This search determines the biaxial strain in the (001) plane that brings the mean nearest-neighbour distance of WMoSi2Ge2 (Amm2) to 2.6178 Å, within 0.0010 Å. Calculations use PET-OMAD-S and are performed in UPET 0.3.1. Runs are available only at the following settings: 0, +1, +2 and +3 %.

Starting at 0 %, the result is 2.6225 Å.

First run: boundary setting, value too high. Consequently only one direction is open. The next run, with +2 %, returns 2.6070 Å.

The last two results, joined by a straight line, put the target near +0.6 %. The run is made at +1 %, the closest available setting, and gives 2.6180 Å.

This value lies within the tolerance around the target of 2.6178 Å, so the search stops here.